**Searching crystals that contain boron for a target Young's modulus**

We searched 15 crystals that contain boron for one with a Young's modulus of 116 GPa, within 10 GPa. Each candidate was calculated in turn with PET-OMat-S in UPET. The table below lists the formation energy of each candidate from earlier calculations.

| candidate | structure | formation energy (eV/atom) |
|---|---|---|
| AlInB2Sb4 | Cm | 0.372 |
| InBP2 | R3m | 0.138 |
| YRh3B | Pm-3m | -0.788 |
| Al2GaB3N6 | Cm | -0.817 |
| CaB6 | Pm-3m | -0.401 |
| In2B2SbP3 | Fmm2 | 0.133 |
| Ta5NbB4 | P4/m | -0.657 |
| Pt5B4 | P6_3/mmc | -0.069 |
| LaMo2B2 | I4/mmm | -0.101 |
| Ga3InBAs5 | R3m | -0.087 |
| AlMo2B2 | Cmmm | -0.463 |
| Nb2BP | P6_3/mmc | -0.803 |
| CoNi2PdB4 | Pm | -0.166 |
| AlFe3B | Pm-3m | -0.147 |
| WB2 | P6/mmm | -0.064 |

We guided the choice by a trend seen in earlier results for crystals that contain boron. Those with a higher formation energy mostly show a lower Young's modulus. The first candidate is AlMo2B2. Its Young's modulus is 373 GPa. To lower the result, we chose AlInB2Sb4, whose formation energy is higher (0.372 eV/atom). This gives 72 GPa. A straight line through the last two results puts the target at a formation energy of about 0.250 eV/atom. Of the remaining candidates, InBP2 comes nearest (0.138 eV/atom). It gives 112 GPa. InBP2 meets the target with 112 GPa, after three runs.